## Finding the share of Sc replaced by La that gives ScCoTe (half-Heusler) a desired mean nearest-neighbour distance

Suppose we need the mean nearest-neighbour distance of ScCoTe (half-Heusler) to be 2.71 Å, within 0.01 Å. Calculations with PBE in GPAW tell us which share of Sc replaced by La achieves this. Calculations are available only at the following settings: 0, 25, 50, 75 and 100 %.

The first run, at 0 %, gives 2.62 Å. The opening run was placed at the edge of the range of settings. Its result fell short of the target, which leaves only the settings on one side to explore. Moving to 50 % gives 2.72 Å. Since this agrees with 2.71 Å within the tolerance, the search is complete after two runs. Exactly 2.71 Å would correspond, by interpolation between the runs, to about 45.0 %.